For ZnCd2S3 (Imm2), the mean nearest-neighbour distance depends on pressure. Which value gives 2.4270 Å, within 0.0030 Å? PBE calculations in the unnamed code decide. For this search, the available settings are 0, 1.5, 3 and 6 GPa. Values in between cannot be calculated.

The first run, at 3 GPa, gives 2.3925 Å.

Our value is too low. Because pressure usually brings the atoms closer together, the search moves toward 0 GPa. That run gives 2.4290 Å.

Close enough. The target of 2.4270 Å is reached, and the search ends after two runs.